A target band gap among crystals that contain gallium

Which of 14 crystals that contain gallium has a band gap of 1.4 eV, within 0.1 eV, is determined by calculating the band gap for one candidate at a time with PBE+D3(BJ) in CP2K. Before these calculations, the structures were relaxed with PBEsol.

Known values of mean atomic mass for all candidates are given in the following table.

```
candidate  structure  mean atomic mass (u)
Ga2InN3         P3m1                 49.38
ZnAlGaO4        Imma                 32.30
GaIn3O6          R32                 51.02
K2GaAgF6       Fm-3m                 36.98
GaAl3As4          Cc                 56.29
Ga2InAs3      Cmc2_1                 79.84
Al6GaSbN8         Pm                 29.09
GaCuO2      P6_3/mmc                 41.32
Al3GaO6           Cm                 24.67
GaInSbAs         R3m                 95.31
GaAu6Sb         Pmm2                171.66
Ga5As3P2         R3m                 63.53
GaSb            R-3m                 95.74
Ga4InAs5         I-4                 76.83
```

Among crystals that contain gallium, a higher mean atomic mass has mostly gone with a smaller band gap in earlier results. The choice of candidate is guided by this.

1. The first candidate is Ga2InAs3, with a calculated band gap of 0.0 eV.
2. With the result too low, K2GaAgF6 is calculated next, as its mean atomic mass of 36.98 u is lower. The value obtained is 2.1 eV.
3. A linear estimate from the last two results places the target at a mean atomic mass near 51.27 u. The closest remaining candidate is GaIn3O6, at 51.02 u, which yields 1.3 eV.

The crystal sought is thereby found, and no further candidates are examined.